Screening crystals of space group I-4m2 for a given formation energy

One candidate at a time, PBEsol calculations in VASP 6.6.1 give the formation energy of 12 crystals of space group I-4m2, until one reaches -1.265 eV/atom within 0.090 eV/atom.

The table lists the mean nearest-neighbour distance of every candidate, taken from earlier calculations.

```
candidate   mean nearest-neighbour distance (Å)
ScGaGeSe4                                2.6593
CsScF4                                   2.0958
TaAl2Cu                                  2.6442
TiNbCN                                   2.1368
ErSbO4                                   2.0195
In5SbP4                                  2.5832
Zn2CdSeS2                                2.3872
GeSnO4                                   1.9254
MgCd4S5                                  2.5017
SrMnAuAs2                                2.7243
Ga2InSbAs2                               2.5404
ZnCd2SeS2                                2.4561
```

Among crystals of space group I-4m2, a larger mean nearest-neighbour distance has mostly gone with a higher formation energy in earlier results, and the search uses this.

Starting with ScGaGeSe4, we obtain a formation energy of -0.718 eV/atom. The result is above the target. We turn to MgCd4S5, whose mean nearest-neighbour distance is smaller at 2.5017 Å, and obtain -0.778 eV/atom. The last value is too high. A smaller mean nearest-neighbour distance points to Zn2CdSeS2, at 2.3872 Å, which gives -0.688 eV/atom. For Zn2CdSeS2 the value went the wrong way, although the rule of thumb suggested otherwise. The mean nearest-neighbour distance alone does not decide the outcome. Since the value exceeds the target, TiNbCN follows, with a smaller mean nearest-neighbour distance of 2.1368 Å. It yields -1.226 eV/atom. That settles the search: this crystal is the one wanted.